### Strain along [1-100] under uniaxial stress required for a target transverse strain in GaN (wurtzite)

The question addressed is at which strain along [1-100] under uniaxial stress the transverse strain of GaN (wurtzite) comes to 0.29 %, within 0.06 %. It is answered with PBEsol calculations in VASP 6.6.1. Only the settings -2.4, -1.2, +1.2 and +2.4 % are available for runs.

A first run is made at +1.2 % and gives -0.29 %. The value obtained so far is too low. Since a crystal that is stretched in one direction usually shrinks across it, -2.4 % was run next, and 0.60 % was obtained. A straight line through the last two runs reaches the target at about -1.1 %. The nearest available setting, -1.2 %, gives 0.30 %. This lies within the tolerance of the target, and the search is stopped here.